# Finding the share of Pt replaced by Ni that gives Pt (fcc) a chosen shear modulus

We want to find the share of Pt replaced by Ni at which Pt (fcc) has a shear modulus of 93.1 GPa, give or take 0.8 GPa. To find it, we run MACE-MPA-0 calculations in MACE. The available settings are limited to 0, 25, 50, 75 and 100 %.

Our first try is at 50 %, which gives 84.8 GPa.

Since the value is too low and one run shows no direction, we add a run at 0 %. It comes out at 49.1 GPa.

Since the value moved away from the target, we go the other way to 75 %, which gives 92.9 GPa.

This lies within the tolerance around the target of 93.1 GPa, and the search stops after three runs.